The task is to find the biaxial strain in the (001) plane at which YSc2In2N5 (Immm) has a minimum direct gap of 1.89 eV, to within 0.01 eV. The calculations use HSEsol in the unnamed code. All structures were first relaxed with PBE. Only then were the listed properties calculated, with a different method. Calculations are available only at the following settings: -0.8, 0, +0.8 and +1.6 %.

We begin at 0 %, where the calculation gives 2.00 eV. Too high so far. A second point is needed to see the direction, and the run at -0.8 % gives 2.02 eV. That moved away from the target. We therefore turn to the other side and try +1.6 %, obtaining 1.89 eV. This is close enough to 1.89 eV to stop, after three runs in total.